The task was to set the biaxial strain in the (001) plane so that Ga2InSbAs2 (Imm2) had an in-plane stress of −2.03 GPa, within 0.20 GPa. Calculations with LDA in CP2K 2026.2 answered it. The available settings were -2, -1, +1 and +2 %. No others could be used.

A first run at +1 % came out at 0.91 GPa.

We had a value that was too high. The physics was clear: more stretching needs more tensile stress. So −2 % came next. Its result was −2.02 GPa. With −2.02 GPa at −2 %, the target was met. In total we made two runs.